Determination of the biaxial strain in its plane required for a target work function in LaBr2 (single layer)

For LaBr2 (single layer), the biaxial strain in its plane required to bring the work function to 3.86 eV, within 0.01 eV, was established by a series of PBE calculations with SIESTA. The available settings are restricted to 0, +1, +2 and +4 %.

The first calculation, performed at +1 %, yielded 3.96 eV.

The value was too high. To establish the direction of the change, a further run was carried out at +4 %, which gave 3.86 eV.

With this value, the target is reproduced within the tolerance, and the search was terminated.